At which pressure does the density of AlMoN2 (P-3m1) reach 6.921 g/cm³, within 0.007 g/cm³? I answer this with PET-MAD-S 1.6 calculations in UPET 0.3.1. Runs are available at 0, 1.5, 3 and 6 GPa and at no other settings.

The first run, at 0 GPa, gives 6.853 g/cm³. Result so far: too low. It is known that pressure raises the density, which points to 1.5 GPa. That run gives 6.888 g/cm³. Fitting a straight line to the last two runs, I expect the target near 2.9 GPa. The run at 3 GPa, the nearest option, gives 6.924 g/cm³. It matches the target of 6.921 g/cm³ within the tolerance. Search complete.